# Finding the shear strain between [001] and [110] at which SiC (zinc blende) reaches a given isotopically pure lattice thermal conductivity at 300 K

In this exercise, the shear strain between [001] and [110] is varied until the isotopically pure lattice thermal conductivity at 300 K of SiC (zinc blende) equals 542.3 W/(m K) within 0.8 W/(m K). The values are calculated with PBEsol using VASP. The search is restricted to the settings at which runs can be performed, namely 0, +1.8, +3.6 and +5.4 %.

We begin at +1.8 %, which yields 540.7 W/(m K). This value is too low. One run alone cannot show which way to go, so we next calculate at +3.6 %, with the result 520.3 W/(m K). The last step went in the wrong direction, so the next run is made on the other side, at 0 %. It gives 542.6 W/(m K). This lies within the tolerance of the target, and the search ends here after three runs.